Identification of a crystal with a target minimum direct gap among crystals of four elements

Calculations with HSE06 in VASP are used to search 10 crystals of four elements for one with a minimum direct gap of 4.04 eV, within 0.20 eV. Only one candidate is calculated at a time. Before the values were computed, the structures were relaxed with PBEsol. The following table gives the known mean atomic mass of every candidate.

| candidate | mean atomic mass (u) |
|---|---|
| K2TaAsO6 (Fm-3m) | 43 |
| HfTiSn2O6 (Amm2) | 56 |
| Mg4SiGeO8 (P3m1) | 23 |
| Ca2ScNbO6 (P4/mmm) | 31 |
| Mg3Zn3Se5S (P3m1) | 58 |
| SrGaSiH (P3m1) | 47 |
| Cs2SrV4O12 (P4/mmm) | 39 |
| LiScAs2O7 (C2) | 29 |
| BeHg2SeS2 (I-4m2) | 92 |
| ZnCdW2O8 (P2) | 56 |

For crystals of four elements, earlier results indicate that the minimum direct gap is mostly smaller where the mean atomic mass is higher. This trend is used in choosing the next candidate.

The first candidate is HfTiSn2O6, and its minimum direct gap is found to be 3.03 eV.

As the result is too low, K2TaAsO6 is taken next, its mean atomic mass of 43 u being lower. The calculation gives 3.73 eV.

A straight-line estimate gives a mean atomic mass of approximately 37 u for the target. Of the candidates left, Cs2SrV4O12 lies nearest, at 39 u, and a value of 4.16 eV is found.

This crystal is therefore the one sought, and the search is ended.